The mean nearest-neighbour distance of CrTe (NiAs type) is to be brought to 2.863 Å, within 0.003 Å, by choosing the biaxial strain in the (0001) plane. Calculations use PET-OMat-S in UPET. Only the settings -1, 0, +1 and +2 % are available for calculation.

The search starts at 0 %, which gives 2.858 Å. The search has so far given a value that is too low. We used the fact that stretching a crystal usually moves its atoms apart to choose the next setting. That setting is +1 %. The result is 2.871 Å. No available setting meets the target of 2.863 Å within the tolerance. The target falls between the results for 0 % and +1 %, which are adjacent settings. Of these two, 0 % comes closest, with 2.858 Å. Linear interpolation places the target at about +0.4 %.